The task is to find, among 15 crystals of space group R3m, a crystal whose minimum direct gap is 0.38 eV to within 0.05 eV. The minimum direct gap is computed with LDA in SIESTA, one crystal after another. Before starting, it helps to collect what earlier calculations tell us about the volume per atom of each candidate:

| candidate | volume per atom (Å³) |
|---|---|
| GaInN2 | 13.24 |
| Zn5Se2S3 | 20.23 |
| ZnInPS | 22.27 |
| AlIn4As3P2 | 25.53 |
| TiSiC2 | 11.46 |
| AlInAs2 | 25.16 |
| BiSbTeSe2 | 28.50 |
| GeBiSbSe4 | 25.44 |
| Ga7As3P4 | 20.92 |
| WS2 | 16.94 |
| Ga4TeSe2S | 24.36 |
| Ga5AsP4 | 20.36 |
| ZnSe | 22.23 |
| Si3Ge | 20.57 |
| MgZn2CdO4 | 12.42 |

In earlier work on crystals of space group R3m, crystals with a larger volume per atom mostly had a smaller minimum direct gap. We rely on this trend, within crystals of space group R3m, to pick the next candidate.

We start with ZnSe and obtain 1.38 eV. The value exceeds the target. Next is BiSbTeSe2, with a larger volume per atom, namely 28.50 Å³. The calculation gives 0.24 eV. The result is below target, so AlIn4As3P2, with a smaller volume per atom of 25.53 Å³, is next. It gives 0.27 eV. With the value too low, the next choice is Ga4TeSe2S, which has a smaller volume per atom of 24.36 Å³ and gives 0.51 eV. A straight line through the last two results puts the target at a volume per atom of about 24.99 Å³. Of the crystals left, AlInAs2 comes nearest (25.16 Å³), and it gives 0.67 eV. This is a step in the wrong direction: AlInAs2 moved away from the target even though the volume per atom suggested otherwise. We carry on. Since the result is too high, GeBiSbSe4 follows, its volume per atom being larger at 25.44 Å³. It gives 0.42 eV. We have found the crystal we were looking for, after six runs.